We search 9 crystals that contain iron for one with a maximum atomic spin moment of 4.21 μB to within 0.04 μB, running LAK calculations in VASP 6.6.1 one candidate at a time. We took structures that had already been relaxed with PBE. Here is the density of states near the Fermi level of each candidate, as found in earlier calculations.

```
candidate           DOS within 0.2 eV of the Fermi level (states/eV per atom)
NbFePb2O6 (P4/mmm)                                                       0.05
Fe2Ni3Ag3 (P4mm)                                                         0.78
KTaFeBiO6 (P4mm)                                                         0.28
Fe2NiCu (P3m1)                                                           0.64
FeSi (rock salt)                                                         0.84
Mn6FePtN2 (P4/mmm)                                                       0.58
FePbCO2 (P4/mmm)                                                         0.13
FeNi (C2/m)                                                              0.69
CaFeCO2 (P4/mmm)                                                         0.19
```

Among crystals that contain iron, a higher density of states near the Fermi level has mostly gone with a smaller maximum atomic spin moment in earlier results, which helps us decide what to try.

1. For Fe2NiCu, the first candidate, we obtain 2.91 μB.
2. We need to go up, so we try a lower density of states near the Fermi level: FePbCO2 at 0.13 states/eV per atom, which gives 3.17 μB.
3. The value falls short, so we look for a lower density of states near the Fermi level. NbFePb2O6 has 0.05 states/eV per atom and gives 4.19 μB.

With this result within the tolerance, we have found our crystal after three runs in total.